Among 10 crystals of space group P2_1/m, I looked for one with a Young's modulus of 152.9 GPa (within 7.0 GPa), calculating the candidates one after another with PET-OMat-S in UPET 0.3.1.

Here are the values of mean nearest-neighbour distance for the candidates, all from earlier calculations:

| candidate | mean nearest-neighbour distance (Å) |
|---|---|
| TaVNi6 | 2.4934 |
| YSc2N3 | 2.2699 |
| TiVCo2Si2 | 2.3609 |
| Al3CoNi2 | 2.4735 |
| CoNiSiGe | 2.3063 |
| Ti4CoNiCu2 | 2.5357 |
| NbNi6Mo | 2.5041 |
| Hf2VN3 | 2.1822 |
| TiIrSi2 | 2.4426 |
| PdPtSi2 | 2.4394 |

In earlier results for crystals of space group P2_1/m, those with a larger mean nearest-neighbour distance have mostly had a lower Young's modulus, and this guides the choice here.

1. The search begins with NbNi6Mo, for which the Young's modulus is 233.6 GPa.
2. As the result lies above the target, the search continues with Ti4CoNiCu2, where the mean nearest-neighbour distance is larger at 2.5357 Å, and obtains 152.4 GPa.

Since this meets the target value 152.9 GPa, the search is finished.